Of 10 crystals of space group I4/mmm, I want the one whose Fermi velocity is 15.0 ×10⁵ m/s, within 0.4 ×10⁵ m/s. Calculations with optB88-vdW in VASP are done for one candidate at a time. Before these calculations, all structures were relaxed with PBEsol.

The mean atomic mass of each candidate is already known and is listed below.

| candidate | mean atomic mass (u) |
|---|---|
| In3Pd | 113 |
| TaSi2 | 79 |
| Cr2Al | 44 |
| Zr2Ag | 97 |
| InHg2 | 172 |
| Cr2Tl | 103 |
| In3Cu | 102 |
| In | 115 |
| NbSi2 | 50 |
| VSi2 | 36 |

The choice is guided by earlier results for crystals of space group I4/mmm. In these, crystals with a higher mean atomic mass mostly also have a higher Fermi velocity. First candidate: In3Cu, with a Fermi velocity of 12.6 ×10⁵ m/s. The value falls short, so I move to In, where the mean atomic mass is higher (115 u). It gives 15.0 ×10⁵ m/s. So this is the crystal that fits the target of 15.0 ×10⁵ m/s. The search ends after two runs.